We seek the pressure at which Ba2LaRuO6 (P-1) attains a volume per atom of 13.821 Å³ to within 0.070 Å³, determining it through PBEsol calculations in VASP. Because runs can be performed only at 0, 4, 8 and 16 GPa, the discussion that follows is confined to these settings.

The opening run is made at 0 GPa and returns 15.306 Å³. The result so far was too high, and since pressure lowers the volume per atom, the next run used 4 GPa, which gave 14.879 Å³. On a linear estimate the target lies at about 13.9 GPa, and at 16 GPa, the nearest setting available, one obtains 13.864 Å³. As this result falls within the tolerance around the target of 13.821 Å³, the search stopped at this point.